Among 14 crystals that contain platinum, we look for one with a bulk modulus of 228.13 GPa, within 4.00 GPa, calculating each candidate separately with MACE-MPA-0 in MACE.

Below, the formation energy of each candidate is given as found in earlier calculations.

| candidate | structure | formation energy (eV/atom) |
|---|---|---|
| SrPdPt4 | P-6m2 | -0.527 |
| Sr3Pt2O7 | C2/m | -1.777 |
| Fe3Ni4Pt | P4/mmm | -0.097 |
| Fe2CoPt | Amm2 | -0.103 |
| ScNbPt2 | Amm2 | -0.841 |
| Fe3NiPdPt | Amm2 | -0.105 |
| Fe2CoPt | P4mm | -0.101 |
| Mn2Fe3Ni4Pt | P4mm | -0.056 |
| LiAu2Pt | P2/m | -0.280 |
| CoPtSiGe | P2_1 | -0.325 |
| CoNi5Pt2 | Immm | -0.027 |
| Fe2Ni5Pt | Cmmm | -0.122 |
| PtGeAs | half-Heusler | -0.280 |
| PdPt3 | R-3m | -0.019 |

Earlier results indicate that, for crystals that contain platinum, the bulk modulus is mostly higher where the formation energy is higher. The choice of candidates follows this pattern.

For PtGeAs, the first candidate, the calculated bulk modulus is 120.27 GPa.

The value falls short of the target, so the next choice is PdPt3, whose formation energy is higher at -0.019 eV/atom. Its result is 226.63 GPa.

That matches the target of 228.13 GPa, so this is the crystal that was sought.